From a set of 12 crystals that contain niobium, a crystal with a formation energy of -0.8964 eV/atom, allowing a deviation of 0.0500 eV/atom, is to be found. Each candidate is calculated individually in UPET 0.3.1 at the PET-OMat-S level.

For each candidate, the mean nearest-neighbour distance obtained in earlier calculations is shown below.

```
candidate,mean nearest-neighbour distance (Å)
NbCrN2 (Pmm2),2.1176
ZrNbSi2 (Pmc2_1),2.5577
Ta3Nb3CN5 (P4mm),2.2123
HfNbSiGe (P2_1/m),2.5909
NbV2Ga (Ama2),2.5112
TiNbCu3 (I4mm),2.5879
TiNb5Ru7W (Amm2),2.6467
TaNb7N8 (Fmm2),2.2363
ZrTi2NbN4 (P4/mmm),2.1660
NbS (WC type),2.5383
Nb2CN (C2/m),2.2174
ZrTaNbN3 (Amm2),2.2141
```

Earlier results for crystals that contain niobium show that those with a larger mean nearest-neighbour distance mostly have a higher formation energy. This is used to guide the choice of candidates.

The first candidate is HfNbSiGe, for which a formation energy of -0.5862 eV/atom is obtained.

The last result exceeds the target. A candidate with a smaller mean nearest-neighbour distance is therefore calculated: NbV2Ga (2.5112 Å), which yields -0.1412 eV/atom.

Contrary to expectation, NbV2Ga gives a value further from the target. This indicates that the mean nearest-neighbour distance is not all that counts, and further candidates are considered. A smaller mean nearest-neighbour distance is sought in the next candidate because the last result lies above the target. This leads to ZrTi2NbN4, with 2.1660 Å, which gives -1.5364 eV/atom.

This result is below the target, so a crystal with a larger mean nearest-neighbour distance is taken next: Nb2CN, whose mean nearest-neighbour distance is 2.2174 Å. It gives -0.7540 eV/atom.

Drawing a straight line through the last two points, the target should sit near a mean nearest-neighbour distance of 2.2080 Å. Ta3Nb3CN5 is nearest among those left, with 2.2123 Å, and comes out at -0.9179 eV/atom.

With this result inside the tolerance, the crystal is identified as the one sought, after five runs.